For Sn3Se2S4 (single layer), the biaxial strain in its plane is sought at which the band gap equals 1.09 eV to within 0.01 eV. The band gap is calculated with PBEsol+D3 using GPAW. The crystal structures were relaxed beforehand with r2SCAN. It should be recorded that runs were possible at 0, +0.75, +1.5 and +3 % and at no other settings.

A first calculation was made at 0 %. It gave 1.03 eV.

Because the first run was made at the extreme setting and its result was too low, the search can proceed in one direction only. The run at +0.75 % followed and gave 1.06 eV.

The last two results, joined by a straight line, indicate roughly +1.50 %. At +1.5 %, the closest setting, the result was 1.08 eV.

The run at +1.5 % gives 1.08 eV, which satisfies the target. This concludes the search, which required three runs.